Selection of point defects in crystals that contain nitrogen by defect formation energy

Among 12 point defects in crystals that contain nitrogen, one is sought whose defect formation energy equals 4.15 eV, to within 0.30 eV. Candidates are calculated one after another with PBE, using VASP. For each candidate the outward shift of the neighbours is known from prior calculations, as set out below.

| candidate | crystal structure | defect | mean outward shift of neighbours (Å) |
|---|---|---|---|
| Zr2HfN3 | I4/mmm | Hf-on-Zr antisite, cell of 30 atoms | −0.039 |
| ZrNbN2 | P-3m1 | N vacancy (next to 6 Zr), cell of 31 atoms | 0.030 |
| In3SbAsN | P3m1 | In vacancy (next to 1 As and 3 Sb), cell of 23 atoms | −0.480 |
| ScTaN2 | P6_3/mmc | N vacancy, cell of 31 atoms | 0.027 |
| Sn3N4 | P6_3/m | N vacancy (site 2 of 2), cell of 27 atoms | −0.097 |
| Hf3CN2 | P-3m1 | Hf vacancy (next to 3 C and 3 N), cell of 23 atoms | 0.095 |
| Al4PN3 | Pm | Al vacancy (site 3 of 4), +1.5% biaxial strain in the (001) plane, cell of 31 atoms | 0.271 |
| ZnSiN2 | R3m | N vacancy (next to 1 Si), cell of 27 atoms | 0.014 |
| Sc2AlGaN4 | R3m | Sc-on-Ga antisite, cell of 32 atoms | 0.043 |
| Al6GaBN8 | P-42m | Al vacancy (site 3 of 3), cell of 31 atoms | 0.381 |
| ZrTiCrN3 | P3m1 | Ti-on-Cr antisite, cell of 24 atoms | 0.021 |
| Sc3TiN4 | Pm-3m | N vacancy (next to 6 Sc), cell of 31 atoms | 0.064 |

In point defects in crystals that contain nitrogen, a larger outward shift of the neighbours has usually been associated with a higher defect formation energy. This observation, limited to point defects in crystals that contain nitrogen, guides the order in which candidates are examined.

For the N vacancy in ZnSiN2, the first candidate, the defect formation energy is found to be 1.57 eV. This result is too low, so a crystal with a larger outward shift of the neighbours is taken next: the Al vacancy in Al4PN3, whose outward shift of the neighbours is 0.271 Å. It gives 4.74 eV. Since the value exceeds the target, the search turns to a crystal with a smaller outward shift of the neighbours, namely the Hf vacancy in Hf3CN2 (0.095 Å). The result is 4.34 eV. With this value the search is complete, as this crystal meets the requirement.